### Screening crystals that contain lead for a set band gap

Candidate by candidate, PBE0 calculations in VASP test 12 crystals that contain lead for a band gap within 0.1 eV of 4.7 eV. The structures come from an earlier relaxation with PBE.

We already know the mean atomic mass for all candidates. Here are the values.

```
candidate          structure  mean atomic mass (u)
SrNbCrPbO6             F-43m                 53.57
CdPbSeS                 P3m1                107.66
PbZrO3      cubic perovskite                 69.28
HfTiPb2O6               Pmm2                 73.68
MgPbSe2                 R-3m                 97.36
PbBrF                 P4/nmm                102.03
SiPbO4                  P2_1                 49.88
PbS                 P6_3/mmc                119.63
CaTi2PbO6               Pmm2                 43.90
Pb2TeSe                 R-3m                155.24
PbAs2O6                P-31m                 50.34
Cd2PbSe2S              I-4m2                103.67
```

Earlier data on crystals that contain lead suggest that the mean atomic mass and the band gap move apart: a higher mean atomic mass mostly comes with a smaller band gap. The choice of candidates follows this.

CdPbSeS goes first, with a band gap of 2.5 eV. That is too low, so we pick a crystal with a lower mean atomic mass: CaTi2PbO6, with 43.90 u. It gives 4.7 eV. The result meets the target of 4.7 eV, so this crystal is the answer.